### Searching crystals that contain cadmium for a wanted longitudinal speed of sound

Among 13 crystals that contain cadmium, I searched for one with a longitudinal speed of sound of 4.574 km/s, to within 0.100 km/s, calculating candidates one by one with SevenNet-l3i5 in SevenNet.

I already have the mean atomic mass for all candidates, as follows.

| candidate | mean atomic mass (u) |
|---|---|
| MgZnCdS3 (P3m1) | 49.7 |
| Zn5Cd3S8 (P3m1) | 57.5 |
| CdTe (zinc blende) | 120.0 |
| Sc3AlCd2O8 (R-3m) | 36.8 |
| CdPb2Te3 (P-3m1) | 151.6 |
| MgZnCdSe3 (P3m1) | 73.2 |
| Mg2ZnCdS4 (P4/mmm) | 44.3 |
| MgZn2CdO4 (Amm2) | 41.4 |
| MgZnCdTe3 (P3m1) | 97.5 |
| Sr4MgCdSi4O14 (P-4) | 34.3 |
| CdSnP2 (P-4m2) | 73.3 |
| YCd4AsO4 (P4/mmm) | 67.7 |
| Cd4PbS5 (C2/m) | 81.7 |

Earlier results for crystals that contain cadmium show that those with a higher mean atomic mass mostly have a lower longitudinal speed of sound. I use this to guide the choice. For YCd4AsO4, the first candidate, I get 4.287 km/s. To bring the value up I go to a lower mean atomic mass: Zn5Cd3S8 at 57.5 u gives 4.569 km/s. This crystal meets the target within the tolerance, and I stopped after two runs.